Finding the thickness of a film with (001) faces at which NiSi (Pnma) reaches a target mean nearest-neighbour distance

This section seeks the thickness of a film with (001) faces that brings the mean nearest-neighbour distance of NiSi (Pnma) to 2.2543 Å, within 0.0020 Å. The calculations are done with r2SCAN in the unnamed plane-wave code. Only the settings 5.6, 8.4, 11.2 and 14 Å were available for the runs.

Starting at 11.2 Å, the calculation gives 2.2593 Å. Since the value is too high and one run alone cannot show the direction, a second run follows at 14 Å, giving 2.2601 Å. Moving away from the target means the other side must be tried, so a run is made at 8.4 Å, which yields 2.2541 Å. This is within the tolerance, so the search ends here.